**Finding the shear strain between [001] and [010] that gives CuTe2I (P2_1/c) a chosen band gap**

The aim is to find the shear strain between [001] and [010] at which CuTe2I (P2_1/c) has a band gap of 0.71 eV, within 0.01 eV. The runs were made with PBEsol+D3(BJ) in GPAW. The crystal structures had been relaxed with r2SCAN+D3(BJ) before these calculations. For this question the available settings are 0, +2.25, +4.5 and +6.75 %. No other values can be computed.

At +4.5 %, the first run yields 0.67 eV.
The value is too low, but one run alone does not show the direction. A run at 0 % follows and gives 0.75 eV.
A linear estimate from the last two results places the target near +2.3 %, so the next run is at +2.25 %, the closest setting. It gives 0.71 eV.
Since this falls within the tolerance, the search is complete after three runs.

All runs from the preceding steps appear in the table below, kept in the order in which they were made.

\begin{tabular}{lr}
\hline
strain (\%) & band gap (eV) \\
\hline
4.5 & 0.67 \\
0 & 0.75 \\
2.25 & 0.71 \\
\hline
\end{tabular}